Which of 10 crystals that contain niobium has a mean nearest-neighbour distance of 2.50 Å, to within 0.03 Å? The mean nearest-neighbour distance is obtained candidate by candidate from PBEsol calculations in VASP.

For each candidate, the mean atomic mass is available in advance:

| candidate | structure | mean atomic mass (u) |
|---|---|---|
| Sr2TiNbO6 | P4/mmm | 41.2 |
| ZrTaNb4N6 | Cm | 60.7 |
| Nb2VN3 | R32 | 46.5 |
| TaNbIn2O8 | P2 | 52.6 |
| NbN | P6_3/mmc | 53.5 |
| MgNb6In | P-4m2 | 87.1 |
| Hf2NbVO8 | C222 | 52.4 |
| NbW | Amm2 | 138.4 |
| TiNbCo6 | P4/mmm | 61.8 |
| ZrNbN2 | Imma | 53.0 |

In earlier work on crystals that contain niobium, crystals with a higher mean atomic mass were mostly found to have a larger mean nearest-neighbour distance. The search uses this tendency to select candidates. The initial calculation, for NbN, yields 2.20 Å. This is too low, so a crystal with a higher mean atomic mass is taken next: MgNb6In, whose mean atomic mass is 87.1 u. It gives 2.66 Å. The value lies above the target. The search therefore moves to TiNbCo6, with a lower mean atomic mass of 61.8 u, and obtains 2.50 Å. This crystal is therefore the one sought, and the search ends.